The target is a band gap of 0.68 eV, within 0.10 eV. There are 9 crystals of space group P3m1 that contain sulfur to choose from. Candidates are calculated one by one, using LAK in VASP 6.6.1. The crystal structures were relaxed beforehand with PBEsol. For each candidate, the mean atomic mass is known in advance. It is shown below.

```
candidate   mean atomic mass (u)
Mg3CdS4                     39.2
Zn3Hg3Se5S                 102.1
Zn3Be3Se5S                  54.2
Mg3Zn3Se5S                  58.0
Cd5HgSeS5                   83.5
MgCdS2                      50.2
Hg2TeS                     140.2
Cd2SeS                      84.0
Zn2TeS                      72.6
```

Earlier results for crystals of space group P3m1 that contain sulfur show a trend. Those with a higher mean atomic mass mostly have a smaller band gap. This guides the choice. The first calculation is for Mg3CdS4. It gives a band gap of 3.25 eV. This lies above the target. A higher mean atomic mass should help. Zn3Hg3Se5S is taken next, with a mean atomic mass of 102.1 u. The result is 0.23 eV. A linear estimate points to a mean atomic mass of roughly 92.7 u. Of the remaining crystals, Cd2SeS is closest, with 84.0 u. The calculation gives 1.62 eV. Consider where the search now stands. Judging by the results and the search rule, the wanted mean atomic mass lies between 84.0 u and 102.1 u. Every candidate still untried falls outside this interval. The best result so far is that of Zn3Hg3Se5S. It reached 0.23 eV. The search therefore closes without a match.